## Screening crystals of space group P-6m2 for a target mean nearest-neighbour distance

Task: find which of 8 crystals of space group P-6m2 has a mean nearest-neighbour distance of 2.226 Å, within 0.020 Å. The mean nearest-neighbour distance is calculated for one candidate at a time with r2SCAN in VASP. The following table gives the mean atomic mass of every candidate, known in advance.

```
candidate,mean atomic mass (u)
ZnIn2SnO6,51
Ta3Nb5N8,70
TiSiO4,23
Ca5ZnO6,30
La2YAlO6,49
Ta2W3CN4,98
ZnAl2GeO6,29
Sr2TlAsI2,118
```

Earlier results for crystals of space group P-6m2 indicate that those with a higher mean atomic mass mostly have a larger mean nearest-neighbour distance, and the search uses this.

Starting with ZnIn2SnO6, the result is 2.040 Å.

Since the value is too low, the next candidate is Ta3Nb5N8, whose mean atomic mass is higher (70 u). Result: 2.227 Å.

This crystal is the match, found after two runs.